**TiSi2 (Fddd): density against strain along [010] under uniaxial stress**

For TiSi2 (Fddd), the density depends on the strain along [010] under uniaxial stress. Using PBEsol in the unnamed plane-wave code, we search for the strain along [010] under uniaxial stress that gives 4.164 g/cm³, within 0.006 g/cm³. Consider only -1.5, -0.75, 0, +0.75 and +1.5 %, since runs at any other setting are not possible here.

The run at 0 % returns 4.177 g/cm³. With the value too high, the next setting is chosen on the side indicated by the fact that stretching a crystal usually lowers its density. This is +0.75 %, and the result is 4.149 g/cm³. Result. Between 0 % and +0.75 % there is no further setting, and the target 4.164 g/cm³ lies between their results. Neither is within the tolerance. The best available choice is 0 %, which gives 4.177 g/cm³. Interpolating linearly, the target corresponds to about +0.35 %.